### Crystals of four elements: screening by band gap

Target: a band gap of 1.4 eV (within 0.2 eV) among 9 crystals of four elements. Candidates are calculated one at a time with GLLB-SC using GPAW. All crystal structures are those relaxed with LDA before the present runs.

The candidates and their mean atomic masses, known in advance:

\begin{tabular}{lrr}
\hline
candidate & structure & mean atomic mass (u) \\
\hline
Zr2HfTiO8 & Pmm2 & 45 \\
ZnCd3Te2Se2 & Cmm2 & 102 \\
Zn5Cd2HgS8 & Pm & 63 \\
Ba2ZrSnO6 & Fm-3m & 58 \\
BaZr2PbO6 & P4/mmm & 62 \\
GaBSbP & P3m1 & 58 \\
Mg4SiGe3N8 & P1 & 28 \\
Mg2SiGeO6 & R3 & 25 \\
Sr3MgPtO6 & R-3c & 53 \\
\hline
\end{tabular}

In earlier results for crystals of four elements, those whose mean atomic mass is higher mostly have a smaller band gap. The selection follows this rule, restricted to crystals of four elements.

1. A first calculation for Sr3MgPtO6 yields 4.4 eV.
2. This is too high, so a crystal with a higher mean atomic mass is next: Zn5Cd2HgS8, with 63 u. It gives 2.5 eV.
3. The next candidate, ZnCd3Te2Se2, has a higher mean atomic mass of 102 u and gives 1.4 eV.

The value lies within the tolerance, so this crystal is the answer to the search.